We want to find, among 10 crystals of three elements, a crystal with a band gap of 4.355 eV, allowing 0.100 eV either way. The band gap is calculated one candidate after another with LDA (VWN) in FLEUR. The crystal structures used here had been relaxed beforehand with another method, r2SCAN. For each candidate we already know the mean atomic mass, as shown in the following table.

```json
[
  {"candidate": "Al4Ni3Pt", "structure": "P4/mmm", "mean atomic mass (u)": 59.9},
  {"candidate": "YPtAs", "structure": "half-Heusler", "mean atomic mass (u)": 119.6},
  {"candidate": "Hf2Al3Ir", "structure": "R-3m", "mean atomic mass (u)": 105.0},
  {"candidate": "Cs3SbBr6", "structure": "Fm-3m", "mean atomic mass (u)": 100.0},
  {"candidate": "TaO2F", "structure": "P4/mmm", "mean atomic mass (u)": 58.0},
  {"candidate": "Cd2HgS3", "structure": "I-4m2", "mean atomic mass (u)": 86.9},
  {"candidate": "Li5Cl2F3", "structure": "R-3m", "mean atomic mass (u)": 16.3},
  {"candidate": "NbO2F", "structure": "P4/mmm", "mean atomic mass (u)": 36.0},
  {"candidate": "Al3SbAs2", "structure": "P2/m", "mean atomic mass (u)": 58.8},
  {"candidate": "NaBiS2", "structure": "I4_1/amd", "mean atomic mass (u)": 74.0}
]
```

Earlier results for crystals of three elements show that mean atomic mass and band gap mostly move in opposite directions, so that a higher mean atomic mass tends to go with a smaller value of band gap. We use this to guide the choice among the candidates.

For Cs3SbBr6, our first candidate, the result is 2.730 eV. We are below the target and therefore move to a lower mean atomic mass. For Al4Ni3Pt, at 59.9 u, we find 0.000 eV. The step to Al4Ni3Pt went against the rule of thumb and away from the target. The mean atomic mass alone does not settle the matter, so we go on. Since the result is too low, we choose NbO2F, whose mean atomic mass of 36.0 u is lower. The calculation gives 0.934 eV. Since the result is too low, we choose Li5Cl2F3, whose mean atomic mass of 16.3 u is lower. The calculation gives 4.390 eV. This is the crystal we were looking for, and it took four runs to find it.